# Progress on finding the pressure that gives Pb5Te2SeS2 (I4mm) the wanted minimum direct gap

For Pb5Te2SeS2 (I4mm) we set out to find the pressure at which its minimum direct gap reaches 0.39 eV, within 0.01 eV, by calculation with PBEsol in VASP 6.6.1. The set of settings we were able to run comprises 0, 0.5, 1, 1.5 and 2 GPa and nothing else.

The first run, at 0 GPa, gave 0.46 eV.

Since the first result was too high and had come from a setting at the edge of the range, every remaining candidate lay on a single side of it. The search moved to 1 GPa, and this run gave 0.32 eV.

A straight line through the last two runs reaches the target at about 0.50 GPa. The nearest available setting is 0.5 GPa, and the run there gave 0.39 eV.

The result matches the target of 0.39 eV within the tolerance, and with three runs made the search was finished.

For reference, every run mentioned above is collected in the following table in the order it was carried out.

```
pressure (GPa)  minimum direct gap (eV)
0                                  0.46
1                                  0.32
0.5                                0.39
```